## Which of the crystals that contain silicon has the wanted mean nearest-neighbour distance

Which of 14 crystals that contain silicon has a mean nearest-neighbour distance of 2.543 Å, within 0.040 Å? The mean nearest-neighbour distance is calculated for one candidate at a time with r2SCAN in VASP 6.6.1.

The candidates and their known mean atomic masses are as follows.

```
candidate      structure  mean atomic mass (u)
ZrHf2TaSi4          Pmmm                  92.7
ZrWSi2Ge2             C2                  79.4
CoNiSiGe          Pmc2_1                  54.6
Si4Ge6SnPb            Pm                  72.8
SiC              WC type                  20.0
PdSiAs      half-Heusler                  69.8
NbSi3C4             Cmmm                  28.2
CoNi3Si3Ge            Pm                  49.0
HfSiSn2O8            R3m                  47.7
LaScSi2O7             C2                  32.0
Zr3Ti5Si8             Pm                  46.1
Ti4AlSi3          I4/mmm                  37.8
Hf3NbSi8            C222                  71.1
Li2SiN2           I4/mmm                  14.0
```

Within crystals that contain silicon, earlier results link a higher mean atomic mass to a larger mean nearest-neighbour distance in most cases. This points the search to the next candidate. The first candidate is NbSi3C4, with a mean nearest-neighbour distance of 2.042 Å. Since the value falls short of the target, CoNiSiGe follows, with a higher mean atomic mass of 54.6 u. It yields 2.284 Å. A straight line through the last two results puts the target at a mean atomic mass of about 82.9 u. Of the remaining candidates, ZrWSi2Ge2 comes nearest, with 79.4 u, and it gives 2.572 Å. Its value matches the target of 2.543 Å within the tolerance, so this is the crystal the search looked for.